Selecting from crystals that contain lithium by entropy at 298 K

The search covers 12 crystals that contain lithium and looks for an entropy at 298 K of 39.49 J/(K·mol of atoms) ± 0.70 J/(K·mol of atoms). Each candidate gets its own PET-OMAD-S calculation in UPET. From earlier calculations, the candidates have the following mean nearest-neighbour distances:

| candidate | mean nearest-neighbour distance (Å) |
|---|---|
| LiIn2Ir (Heusler) | 2.7914 |
| LiIO3 (P6_3) | 1.9276 |
| KLiS (P4/nmm) | 2.7263 |
| LiBeP (P4/nmm) | 2.3277 |
| LiIn2Ru (Heusler) | 2.7836 |
| Li2Al2SiGe (P-4m2) | 2.5579 |
| LiHfPd2 (Heusler) | 2.7256 |
| LiAg2Ge (Heusler) | 2.7256 |
| LiAl3 (Cu3Au type) | 2.8279 |
| LiAg3Br4 (Pm-3m) | 2.8232 |
| Li4Zn3CdAs4 (P-43m) | 2.5584 |
| LiInSn (half-Heusler) | 2.8921 |

Earlier results on crystals that contain lithium guide the selection. Where the mean nearest-neighbour distance is larger, the entropy at 298 K is mostly higher as well. The search begins with KLiS, whose entropy at 298 K is 29.44 J/(K·mol of atoms). The result stays under the target. The next candidate, LiInSn, has a larger mean nearest-neighbour distance (2.8921 Å) and gives 39.66 J/(K·mol of atoms). The result for LiInSn comes out at 39.66 J/(K·mol of atoms), close enough to 39.49 J/(K·mol of atoms), and ends the search.